**Searching among crystals that contain germanium for a given density**

We look for a density of 14.77 g/cm³, within 0.30 g/cm³, among 10 crystals that contain germanium. The candidates are calculated one after the other with PET-OMAD-S, run in UPET 0.3.1.

The mean atomic mass is already known for every candidate. It is listed below.

| candidate | mean atomic mass (u) |
|---|---|
| Ge3Sn3Te3SeS2 (Cm) | 91.66 |
| ScAuGe (P6_3mc) | 104.85 |
| Si4GeSn (C222_1) | 50.61 |
| GeC (rock salt) | 42.32 |
| Hf5W3Si6Ge2 (Pmm2) | 109.86 |
| HfSi4GeN8 (R3m) | 33.97 |
| Si2GeC (Pmn2_1) | 35.20 |
| Ta12Si2GeSn (Fm-3) | 151.18 |
| Cd2SiGeP4 (I-4) | 56.18 |
| Ca3GeN (Pm-3m) | 41.37 |

A trend from earlier results guides the choice. Among crystals that contain germanium, those whose mean atomic mass is higher mostly have a density that is higher.

The first candidate is HfSi4GeN8, which gives 5.99 g/cm³.

That is too low, so next we pick a crystal with a higher mean atomic mass: Hf5W3Si6Ge2, at 109.86 u. It gives 11.03 g/cm³.

Too low. To bring the value up, we move to a higher mean atomic mass. The next candidate is Ta12Si2GeSn with 151.18 u, and it gives 14.89 g/cm³.

This is within the tolerance of the target, so this crystal is the one we were looking for.